### Finding the biaxial strain in the (0001) plane at which TiCd2SnO6 (R3) reaches a target density

The density of TiCd2SnO6 (R3) should come to 6.504 g/cm³, within 0.009 g/cm³. Calculations in VASP 6.6.1 with PBEsol show at which biaxial strain in the (0001) plane this happens. Runs are possible only at -1, 0, +1 and +2 %.

The first run, at +1 %, gives 6.447 g/cm³.

The value so far is too low. Since stretching a crystal usually lowers its density, the next run uses 0 %. It gives 6.508 g/cm³.

With this result inside the tolerance, the search ends. It takes two runs in all.

To reach 6.504 g/cm³ exactly, interpolation suggests a setting of about +0.07 %.